## Picking out a crystal with the right band gap from crystals that contain iodine

Here we search among 9 crystals that contain iodine for a band gap of 1.54 eV. A result within 0.10 eV counts as a match. We calculate the candidates one after another with PBE+D3 in PySCF 2.15.1. Before these calculations, the crystal structures had been relaxed with PBE+D3(BJ).

The table below lists the mean atomic mass of each candidate, which is already known:

| candidate | structure | mean atomic mass (u) |
|---|---|---|
| Li2AlGaI8 | I-42m | 93.82 |
| BaI2 | Pnma | 130.38 |
| BaI2 | P-62m | 130.38 |
| AgI | P4/nmm | 117.39 |
| LiGaI4 | P-4m2 | 97.38 |
| BiSbS2I2 | Pmc2_1 | 108.11 |
| BiSI | Pnma | 122.65 |
| Bi2SbAsS4I4 | Pm | 104.21 |
| BaI2 | CdI2 type | 130.38 |

When we choose among the candidates, a pattern from earlier results helps. In crystals that contain iodine, those with a higher mean atomic mass mostly also have a larger band gap.

To begin, we calculate BiSI and obtain a band gap of 1.65 eV.

Since the value exceeds the target, the next candidate should have a lower mean atomic mass. The calculation for BiSbS2I2, whose mean atomic mass is 108.11 u, gives 1.52 eV.

Because this result is within the tolerance, this crystal is the one we were looking for.